The aim was to find the strain along [001] under uniaxial stress that brings the mean nearest-neighbour distance of ZnHgSe2 (Cm) to 2.5086 Å, within 0.0005 Å. The calculations used Stillinger-Weber in LAMMPS 22 Jul 2025. Calculations are available only at -1, 0, +1 and +2 %.

We started at 0 % and obtained 2.5025 Å. So far the result is too low. It is known that stretching a crystal usually moves its atoms apart. The search therefore moves to +1 %. There the value is 2.5058 Å. A straight line through the last two runs reaches the target at about +1.8 %. The nearest available setting is +2 %, which gave 2.5085 Å. This meets the tolerance. In total, the search required three runs.